Searching among crystals of space group I4mm that contain oxygen for a given effective electron mass

The search concerns 10 crystals of space group I4mm that contain oxygen, and the goal is an effective electron mass of 0.46 mₑ, within 0.01 mₑ. With PBEsol in the unnamed plane-wave code, the candidates are calculated one at a time.

As a starting point, the band gap of each candidate is taken from earlier calculations and shown in the table.

```
candidate       band gap (eV)
BaHf2PbO6                 3.4
BaSr3Sb2O                 0.7
HfWO5                     1.5
BaSr2CaSb2O               0.8
Y4Cu4SeS3O4               1.5
Sr2Ca2BiSbO               0.7
KNa2AuO2                  2.0
KNa2LiO2                  1.7
Ba3SrZr2Sn2O12            2.5
Y2BiSb3Br2O8              0.7
```

Previous results for crystals of space group I4mm that contain oxygen indicate that a larger band gap mostly comes with a larger effective electron mass. Candidates are chosen with this in mind.

For Sr2Ca2BiSbO, the first candidate, the calculation gives 0.16 mₑ. Since the value falls short of the target, the search moves to KNa2LiO2, whose band gap of 1.7 eV is larger. Its result is 0.38 mₑ. Fitting a straight line to the last two results gives about 2.1 eV as the band gap for the target. With 2.0 eV, KNa2AuO2 is the nearest candidate left, and it comes out at 1.01 mₑ. In this case the search yields no crystal that meets the requirement. According to the calculations and the rule that directed the choice of candidates, the band gap sought lies between 1.7 eV and 2.0 eV. None of the untried crystals has a value there. The closest of the results, 0.38 mₑ, was obtained for KNa2LiO2 in the course of three runs.